This section follows a search for the biaxial strain in the (001) plane that gives Sc2GaInO6 (Cm) a volume per atom of 12.147 Å³, within 0.020 Å³, the volume per atom being calculated with SevenNet-0+D3(BJ) in SevenNet. The search is confined to the settings -1.2, 0, +1.2 and +2.4 %, since these are the only ones at which a run can be made.

The search opens with a run at 0 %, which gives 11.988 Å³. It is known that stretching a crystal usually gives it more volume. With the current value too low, this fixes the side on which the search must continue, and the run with +1.2 % returned 12.136 Å³. This lies within the tolerance, and the search ends here.